### Adjustment of biaxial strain in the (001) plane to obtain a given volume per atom in ZnGa2CdCu2S6 (P1)

For ZnGa2CdCu2S6 (P1), the biaxial strain in the (001) plane is sought at which the volume per atom equals 18.827 Å³, with a tolerance of 0.060 Å³. The values are obtained from calculations with PBEsol in the unnamed code. The set of permitted settings comprises -2.4, -1.2, 0, +1.2 and +2.4 % and nothing beyond these.

The search begins at 0 %, where the result is 19.392 Å³.
The result so far is too high. The relation that stretching a crystal usually gives it more volume determines the side on which the search continues, and the calculation at −1.2 % yields 19.094 Å³.
According to a linear estimate from the last two runs, the target lies at about −2.3 %. The calculation is carried out at −2.4 %, the nearest available setting, and produces 18.804 Å³.
This value lies within the tolerance, and the search concludes.